### Finding the biaxial strain in the (001) plane that gives BaSrCuO3 (Imm2) a chosen mean nearest-neighbour distance

The aim is to find the biaxial strain in the (001) plane at which BaSrCuO3 (Imm2) has a mean nearest-neighbour distance of 2.193 Å, to within 0.001 Å. Each trial setting is calculated with PBE using VASP 6.6.1. Runs are available at -2, -1, 0, +1 and +2 % and at no other settings.

We begin at 0 % and obtain 2.184 Å.

Since the result is below the target and one run gives no direction, we add a run at -2 %, which yields 2.193 Å. This is within the tolerance, so the search is complete.